For Al2Ga2GeO8 (C2/m), I determine with PBEsol calculations in ABINIT the strain along [001] under uniaxial stress at which the minimum direct gap comes to 3.038 eV within 0.006 eV. Calculations were feasible at -1, 0, +1 and +2 % and at no other setting.

My first run, at 0 %, gives 3.076 eV. This is too high, and a single run does not show which direction to take, so I run a second calculation at +2 %. It gives 2.987 eV. Drawing a straight line through the two most recent results, I place the target at about +0.9 %. The calculation at +1 %, the closest setting available, yields 3.035 eV. The result agrees with 3.038 eV within the tolerance, which concluded the search. In total I made three runs.